The question is which of 8 crystals of space group Im-3m that contain gallium has a mean nearest-neighbour distance of 2.4203 Å, within 0.0070 Å. The mean nearest-neighbour distance is calculated with r2SCAN in GPAW, one candidate at a time. The table gives the known mean atomic mass of each candidate.

```json
[
  {"candidate": "Ga4CoIr3", "mean atomic mass (u)": 114.3},
  {"candidate": "Ga7Pd3", "mean atomic mass (u)": 80.7},
  {"candidate": "Ga4FeIr3", "mean atomic mass (u)": 113.9},
  {"candidate": "Ga4NiIr3", "mean atomic mass (u)": 114.3},
  {"candidate": "Ga4Cu", "mean atomic mass (u)": 68.5},
  {"candidate": "CrGa4", "mean atomic mass (u)": 66.2},
  {"candidate": "MnGa4Ir3", "mean atomic mass (u)": 113.8},
  {"candidate": "MnGa4", "mean atomic mass (u)": 66.8}
]
```

In earlier results for crystals of space group Im-3m that contain gallium, the mean nearest-neighbour distance was mostly larger where the mean atomic mass was higher. I took this as the guide for the search. Ga4FeIr3 comes first. The calculation gives 2.5923 Å. That is too high, so the next candidate has a lower mean atomic mass: Ga4Cu, at 68.5 u. It gives 2.4430 Å. Above the target. CrGa4 has a lower mean atomic mass, 66.2 u, and gives 2.4237 Å. This crystal is the one being sought, so the search ends after three runs.